# Share of Te replaced by Se as a means of setting the mean nearest-neighbour distance of WTe2 (single layer)

At which share of Te replaced by Se does the mean nearest-neighbour distance of WTe2 (single layer) reach 2.56 Å, within 0.01 Å? This was determined by PBE calculations in CP2K. The available settings are limited to 0, 37.5, 50, 87.5 and 100 %.

Starting at 0 %, the calculation returns 2.78 Å. The value from the first run, taken at an end of the range, was too high. Since the search cannot go further in that direction, it proceeds to 37.5 %, where the value is 2.65 Å. The last two runs, joined by a straight line, point to approximately 63 %. At 50 %, the closest available setting, the value is 2.63 Å. The previous step approached the target without reaching it. A run further along, at 87.5 %, gives 2.58 Å. Continuing beyond the last setting to 100 % gives 2.56 Å, as the previous step had not gone far enough. The result is within the tolerance, so no further runs are needed. The search required five runs in total.

The table below lists each run described above, in the sequence in which it was performed.

| share replaced (%) | mean nearest-neighbour distance (Å) |
|---|---|
| 0 | 2.78 |
| 37.5 | 2.65 |
| 50 | 2.63 |
| 87.5 | 2.58 |
| 100 | 2.56 |